At which pressure does LiSiBO4 (I-4) reach a lattice parameter a of 4.36 Å, within 0.01 Å? We answer that by running PET-OMat-S calculations in UPET. We can only run it at 0, 5, 10 and 15 GPa, so those are the settings to pick from.

At 0 GPa, the result is 4.44 Å. So far the result is too high. The physics helps here: pressure usually shortens the lattice parameters. Following that, we pick 10 GPa, which comes out at 4.30 Å. A straight line through the last two runs hits the target at about 5.7 GPa. The nearest setting we can use is 5 GPa, which gives 4.36 Å. That's within the tolerance of the target, so we can stop here.